The exercise asked which of 9 crystals of space group I4mm that contain selenium had a density of states near the Fermi level of 0.537 states/eV per atom, within 0.008 states/eV per atom. The density of states near the Fermi level was calculated with PBE in VASP 6.6.1, one candidate at a time. From earlier calculations, the mean nearest-neighbour distance was available for all candidates, as shown here.

```
candidate,mean nearest-neighbour distance (Å)
TiWSe5,2.399
WSnSe5,2.473
Hg5Te2SeS2,2.799
ZrWSe5,2.423
TaNbSe5,2.451
VMoSe5,2.343
TaSbSe5,2.510
HfWSe5,2.420
InBiSeO2,2.440
```

The choice was guided by earlier results for crystals of space group I4mm that contain selenium: among them, a larger mean nearest-neighbour distance mostly came with a lower density of states near the Fermi level.

1. We began with ZrWSe5 and obtained 0.575 states/eV per atom.
2. Being too high, the result led to the choice of TaNbSe5, a crystal with a larger mean nearest-neighbour distance of 2.451 Å, which yielded 0.538 states/eV per atom.

With the value inside the tolerance around the target of 0.537 states/eV per atom, this crystal was the answer, found after two runs.